Search for the number of layers that brings the electron affinity of ZrS2 (CdI2 type) to 5.597 eV, within 0.007 eV. The values are calculated with LDA in CP2K. Runs can be made only at 1, 2, 3 and 5 layers. Settings in between cannot be run.

First run: 2 layers, giving 5.671 eV.

Too high. A single run cannot tell which way to go. The next run is at 3 layers: 5.707 eV.

The step went the wrong way. At 1 layer, on the opposite side, the value is 5.592 eV.

The result is close enough to the target 5.597 eV. No further run is needed.